## Screening crystals of space group R3m for a chosen value of the volume per atom

The question here is which of 11 crystals of space group R3m has a volume per atom of 10.4 Å³, within 0.9 Å³. The volume per atom is calculated for one candidate at a time with PBE in VASP 6.6.1. Listed below is the mean atomic mass of each candidate, which is already known.

```
candidate     mean atomic mass (u)
Zr3MnFe8                      64.6
Ti2V2WC5                      44.2
Mg2Cd3SeS4                    59.3
HgPbTeS                      141.9
MnHgTe2                      127.7
Zn7Te5Se2                     89.5
NdHoMn7Co10                   67.5
La2ZrCo10Ni6                  69.0
Al2In2AsP3                    56.4
Ta4B3                        108.0
GeSn2Pb                      129.3
```

For crystals of space group R3m, earlier results indicate that a higher mean atomic mass usually comes with a larger volume per atom. The search uses this as a guide.

Starting with La2ZrCo10Ni6, the calculation gives 13.5 Å³. Since the value is too high, a crystal with a lower mean atomic mass is chosen next. This is Mg2Cd3SeS4, with 59.3 u, and it gives 25.6 Å³. The result for Mg2Cd3SeS4 moved away from the target, against the rule of thumb, so mean atomic mass is not all that counts. The search continues. With the value too high, Ti2V2WC5 follows, having a lower mean atomic mass of 44.2 u. It gives 9.8 Å³. Here the tolerance is met, and this crystal is the one that was looked for.